# Choice of pressure for a target birefringence of K3NaS2O8 (P-3m1)

We search for the pressure that brings the birefringence of K3NaS2O8 (P-3m1) to 0.017, within 0.001, using PBEsol calculations in VASP. The available settings are limited to 0, 2.5, 5, 7.5 and 10 GPa.

Starting at 7.5 GPa, the result is 0.023. The result exceeds the target, but one run cannot show the direction. A second run, at 2.5 GPa, yields 0.018. With the target of 0.017 met within tolerance, no further run is needed. The search took two runs.